Which of 13 crystals that contain aluminium has an elastic constant C13 of 56.07 GPa, to within 3.00 GPa? Each candidate is calculated in turn with PBEsol in VASP 6.6.1. For reference, the table below lists the formation energy of every candidate from previous calculations.

| candidate | structure | formation energy (eV/atom) |
|---|---|---|
| AlGa4Sb2As3 | R3m | -0.20 |
| ScAlSb2 | P4/mmm | -0.39 |
| YVAl6 | I4mm | -0.28 |
| AlPS4 | I-4 | -0.58 |
| Al2Mo | P6/mmm | -0.13 |
| Al3In2SbAs4 | R3m | -0.26 |
| TiAlIrRu | P4mm | -0.90 |
| Al2GaSb2As | P3m1 | -0.15 |
| Al2PN | P-4m2 | -0.76 |
| ScAl2N3 | P3m1 | -1.48 |
| ScAlAs2 | P-4m2 | -0.56 |
| GaAlN2 | R3m | -1.06 |
| LaAlSi | I4_1md | -0.71 |

Candidates are picked using a trend seen in earlier results for crystals that contain aluminium, where a higher formation energy mostly goes with a lower elastic constant C13. The first calculation, for ScAl2N3, gives an elastic constant C13 of 92.36 GPa. This is too high, so a crystal with a higher formation energy is tried next: GaAlN2, whose formation energy is -1.06 eV/atom. It gives 84.62 GPa. Too high, so LaAlSi is chosen next for its higher formation energy of -0.71 eV/atom. Its result is 54.08 GPa. That matches the target of 56.07 GPa, and the search stops after three runs.